**The maximum zone-centre phonon frequency without LO shift of crystals that contain aluminium: picking a crystal that meets a target**

Let us find, among 11 crystals that contain aluminium, one whose maximum zone-centre phonon frequency without LO shift is 699 cm⁻¹ within 20 cm⁻¹. We calculate the candidates one by one with r2SCAN in VASP. We start from the mean nearest-neighbour distance of the candidates, which earlier calculations provide:

| candidate | structure | mean nearest-neighbour distance (Å) |
|---|---|---|
| Al2Si2O7 | Fd-3m | 1.80 |
| Sc4AlN5 | I4/mmm | 2.14 |
| Al2SbAs | P-4m2 | 2.54 |
| Al4AsP3 | P-43m | 2.38 |
| Al4As3P | Cm | 2.42 |
| Al2InBP4 | P3m1 | 2.25 |
| Al3Ga2InP6 | P31m | 2.38 |
| AlGa2Au3O6 | C2/m | 1.98 |
| HfAlPd | half-Heusler | 2.67 |
| TiAl | P4/mmm | 2.81 |
| Al3Co | Cu3Au type | 2.66 |

Among crystals that contain aluminium, a larger mean nearest-neighbour distance has mostly gone with a lower maximum zone-centre phonon frequency without LO shift in earlier results, which tells us where to look.

First up is HfAlPd, with a result of 242 cm⁻¹.

This is too low, so a crystal with a smaller mean nearest-neighbour distance is chosen next: Sc4AlN5, with a mean nearest-neighbour distance of 2.14 Å. It gives 795 cm⁻¹.

A straight line through the last two results puts the target at a mean nearest-neighbour distance of about 2.23 Å. Of the remaining candidates, Al2InBP4 comes nearest (2.25 Å), and it gives 695 cm⁻¹.

This crystal meets the target, and we have found it after three runs.